I looked for the share of Mo replaced by Re at which the transverse speed of sound of Mo2SbS2 (P2_1/m) comes to 2.18 km/s, within 0.03 km/s, using MACE-MPA-0 in MACE. Runs are possible only at 25, 50, 75 and 100 %.

Starting at 50 % gives 2.44 km/s. That is too high, and one run does not show which way to go, so the second run is at 25 %. It gives 2.62 km/s. A linear estimate through the last two runs gives about 86 %. 75 % is the nearest setting there, with 2.20 km/s. This lies within the tolerance of the target, which ends the search.